At which pressure does the density of SnSiO4 (Cmmm) come to 5.79 g/cm³, within 0.01 g/cm³? This is determined here by calculations with PBE, carried out in SIESTA 5.4.2. Runs can be performed at 0, 2, 4 and 8 GPa, and at no settings in between.

A first calculation at 0 GPa returns 5.59 g/cm³. At this point the result is too low. It is known that pressure raises the density. This points the search toward 4 GPa, where the value is 5.69 g/cm³. According to a straight line through the previous two runs, the target lies at about 8.0 GPa. At 8 GPa, the setting closest to this, the calculation gives 5.79 g/cm³. This is within the tolerance of the target, so the search ends here.